This search aims to find which of 13 films with (110) faces reaches an electron affinity of 4.011 eV, to within 0.090 eV. The calculations use HSE06@PBE in GPAW, one crystal after another. The geometry of each crystal came from an earlier relaxation with r2SCAN, a method other than the one used for the values here.

Each candidate's band gap has been calculated before, and those values are collected below.

| candidate | crystal structure | film | band gap (eV) |
|---|---|---|---|
| C(110) | diamond | 13.8 Å, H-capped | 2.719 |
| SiGe(110) | zinc blende | 7.9 Å, H-capped | 1.849 |
| MgSnAs2(110) | I-42d | 10.8 Å | 1.400 |
| SiC(110) | zinc blende | 7.7 Å, H-capped | 3.026 |
| AlSb(110) | zinc blende | 8.7 Å | 1.376 |
| AlAs(110) | zinc blende | 12.0 Å | 1.704 |
| Li2S(110) | antifluorite | 6.0 Å | 4.123 |
| AlN(110) | zinc blende | 15.5 Å | 4.077 |
| Na2PtH6(110) | Fm-3m | 7.7 Å | 4.714 |
| GaAs(110) | zinc blende | 4.0 Å | 2.252 |
| TaRhO4(110) | I4_1md | 7.1 Å | 2.088 |
| CdS(110) | zinc blende | 10.3 Å | 2.423 |
| Li2Se(110) | antifluorite | 8.5 Å | 3.983 |

For films with (110) faces, previous calculations show that those with a larger band gap usually have a smaller electron affinity, and the search makes use of this trend.

The calculation begins with Li2S(110) and returns 1.937 eV. Being too low, the result points towards a smaller band gap, so GaAs(110) is tried next. Its band gap is 2.252 eV, and it yields 3.368 eV. Drawing a straight line through the two latest results suggests a band gap of roughly 1.411 eV. The nearest remaining candidate is MgSnAs2(110), at 1.400 eV, which yields 4.135 eV. Being too high, the result points towards a larger band gap, so AlAs(110) is tried next. Its band gap is 1.704 eV, and it yields 4.032 eV. This result is close enough to the target of 4.011 eV, which makes this crystal the one sought.